For Al2O3 (R-3c), find the biaxial strain in the (0001) plane that gives a mean nearest-neighbour distance of 1.8725 Å, to within 0.0020 Å. You compute each setting with PET-OMat-S in UPET 0.3.1. Only the settings -3, -2, -1 and 0 % are available for runs.

The first run, at -2 %, gives 1.8523 Å. The current value is too low. From physics we know that stretching a crystal usually moves its atoms apart, so -1 % is the sensible next choice. It yields 1.8625 Å.

The last two runs, joined by a straight line, suggest about 0.0 %. The closest available choice is 0 %, and it yields 1.8735 Å. With this result the search is complete.